Step by step: matching a target ionisation energy among films with (10-10) faces

Among 12 films with (10-10) faces, we look for one whose ionisation energy comes to 7.212 eV, allowing 0.100 eV either way. We calculate the ionisation energy with PBE0@PBE in GPAW, one crystal at a time. Before these calculations, the crystal structures had been relaxed with PBEsol.

The table below lists the band gap of each candidate, known from earlier calculations.

```
candidate         crystal structure                    film  band gap (eV)
YF3(10-10)                    P-3m1                  17.0 Å          10.20
CdS(10-10)                 wurtzite                  10.7 Å           3.09
K2Sn2SbAs(10-10)                  –  7 Å, Sb at the surface           1.40
AlN(10-10)                 wurtzite                  13.5 Å           4.74
ZnTe(10-10)                wurtzite                  11.1 Å           3.27
MgZnO2(10-10)                  R-3m                   3.5 Å           3.85
GaSb(10-10)                       –  8 Å, Sb at the surface           1.74
AlSb(10-10)                wurtzite                   3.8 Å           3.25
KMgSb(10-10)                 P6_3mc                   4.2 Å           2.15
NaSrAs(10-10)                 P-62m                   6.7 Å           1.46
CdPbS2(10-10)                  R-3m                   5.8 Å           2.53
Zn2SeS(10-10)                P6_3mc                   6.7 Å           3.61
```

When we choose among the candidates, a pattern from earlier results helps. In films with (10-10) faces, those with a larger band gap mostly also have a higher ionisation energy.

First we take YF3(10-10), for which the ionisation energy is 11.174 eV.

To bring the value down, a crystal with a smaller band gap is needed. MgZnO2(10-10), with a band gap of 3.85 eV, gives 7.166 eV.

We can stop here: this crystal meets the target of 7.212 eV.